The target is a band gap of 1.554 eV ± 0.007 eV for BaTiO3 (cubic perovskite). The strain along [001] under uniaxial stress is varied, and each setting is evaluated with PBE in CP2K. The runs are restricted to the settings 0, +1.5, +3 and +4.5 %.

Starting at 0 % gave 1.647 eV. A value that was too high was obtained with the first run, which used an extreme setting. Settings on one side only are left to be tried. +3 % was run next and yielded 1.554 eV. The required value of 1.554 eV is reproduced within the tolerance. No further settings were tried.